The task is to find, among 9 crystals of space group Cm, a crystal whose longitudinal speed of sound is 4.188 km/s. A deviation of 0.100 km/s is allowed. The calculations use PET-OMat-S in UPET 0.3.1, one crystal after another. The table lists the mean nearest-neighbour distance for each candidate. These values come from earlier calculations.

| candidate | mean nearest-neighbour distance (Å) |
|---|---|
| AlGa4InN6 | 1.96 |
| YSc4Al2N7 | 2.11 |
| Ga4In2As3N3 | 2.16 |
| Al5Ga3As5N3 | 2.17 |
| Cd6Te3SeS2 | 2.67 |
| Be6TeSe5 | 2.25 |
| Cu4AgPt | 2.57 |
| Si7Ge2SnC2 | 2.13 |
| Al2InB3Sb3As3 | 2.31 |

To choose, we look at earlier results for crystals of space group Cm. There, a lower longitudinal speed of sound mostly goes with a larger mean nearest-neighbour distance.

We start with Al2InB3Sb3As3. The result is 4.517 km/s.

The value is above the target. The next candidate should have a larger mean nearest-neighbour distance. We take Cu4AgPt, whose mean nearest-neighbour distance is 2.57 Å. The result is 4.139 km/s.

This crystal meets the target of 4.188 km/s. We stop after two runs.